Finding the biaxial strain in the (001) plane that gives BaSr2Sn3O6 (C2) a chosen density

The aim here is to find the biaxial strain in the (001) plane at which the density of BaSr2Sn3O6 (C2) comes to 6.40 g/cm³, within 0.02 g/cm³. Each step is an LDA calculation run in the unnamed code. Since calculations could be done at -3.6, -2.4, -1.2 and 0 % only, the question must be answered among these values.

The first run, at 0 %, gives 6.31 g/cm³.
At present the result is too low. We know that stretching a crystal usually lowers its density, and this points towards -1.2 %. That setting gives 6.41 g/cm³.
We have thus reached 6.40 g/cm³ within the tolerance, and the search finishes here.